# Crystals that contain calcium: looking for a suitable density

The question was which of 14 crystals that contain calcium has a density of 8.7 g/cm³, to within 0.2 g/cm³. I calculated the density for one candidate at a time with SevenNet-l3i5 in SevenNet 0.13.0. Here are the candidates with their mean atomic mass, which we already know:

```
candidate    structure  mean atomic mass (u)
Sr3CaAl6O13        R3m                    29
Ca3SbN           Pm-3m                    51
CaPd         CsCl type                    73
BaCaTiO4          I4mm                    41
CaZnSi2O6         C2/c                    26
CaSi2           P6/mmm                    32
Ca2ZrFeO6        Fm-3m                    32
CaZrAu2Sn2         R3m                   127
SrCa2As2         P-3m1                    64
Ca2ZnCdS4       P4/mmm                    48
Ca2TaAlO6         I4/m                    38
CaPdO2          P4/mmm                    45
CaGe2           I4/mmm                    62
CaTa2Bi2O9      I4/mmm                    69
```

For crystals that contain calcium, previous results suggest that where the mean atomic mass is higher, the density is mostly higher too. I let that guide the search.

First up was Ca3SbN, at 3.7 g/cm³. Since the result is below the target, I picked CaZrAu2Sn2, whose mean atomic mass is higher, at 127 u. It came out at 8.6 g/cm³. So this is the crystal in question, and the search ended after two runs.